Calculations with PBEsol in VASP were used to find the biaxial strain in the (001) plane at which the maximum zone-centre phonon frequency without LO shift of TiGeO4 (I-4m2) came to 695.51 cm⁻¹, to within 6.00 cm⁻¹. Runs were available for -2.4, -1.2, 0, +1.2 and +2.4 %, and only for these.

The search began at 0 %, which gave 743.45 cm⁻¹. Too high so far. The direction could not be told from one run, so a run at +2.4 % was added, which gave 681.99 cm⁻¹. The runs at 0 % and +2.4 % fell on opposite sides of the target. A run at +1.2 %, in between, gave 712.13 cm⁻¹. Neither +1.2 % nor +2.4 % gave a result within the tolerance, although the target of 695.51 cm⁻¹ lay between their results and no available setting lay between them. The closest result was 681.99 cm⁻¹, for +2.4 %. A straight line between the two results reached the target at about +1.9 %.